Crystals of space group I-4 screened for band gap

The question is which of 15 crystals of space group I-4 has a band gap of 0.841 eV, within 0.100 eV. I calculated the band gap for one candidate at a time, with PBEsol in GPAW.

From earlier calculations we have the volume per atom for each candidate:

| candidate | volume per atom (Å³) |
|---|---|
| Cd2GeSnAs4 | 26.411 |
| Zn4SiGeO8 | 11.746 |
| AlGaIn2Sb4 | 31.363 |
| BaSrWMoO8 | 15.449 |
| SnPbS4 | 27.362 |
| NaSrLiGeS4 | 21.773 |
| Be2SiSnAs4 | 20.386 |
| MgCuAgSiSe4 | 23.074 |
| GeSnO4 | 18.679 |
| CaMgPb2P4 | 28.210 |
| LiAl2AgTe4 | 29.627 |
| ZrHfTiSiSe8 | 21.907 |
| GaAg2BS4 | 18.387 |
| LiGa2AgTe4 | 29.521 |
| ZrZnCuAgSe4 | 23.898 |

Earlier results tell us something about crystals of space group I-4. When the volume per atom is larger, the band gap is mostly smaller. I relied on that.

AlGaIn2Sb4 came first. Its band gap is 0.224 eV.

This falls short. CaMgPb2P4 has a smaller volume per atom, 28.210 Å³, so I tried it next. It gives 0.512 eV.

The linear estimate from the last two results points to a volume per atom near 24.608 Å³. The closest remaining candidate is ZrZnCuAgSe4, with 23.898 Å³. Its result is 0.822 eV.

This is the one. The search among the crystals stops here.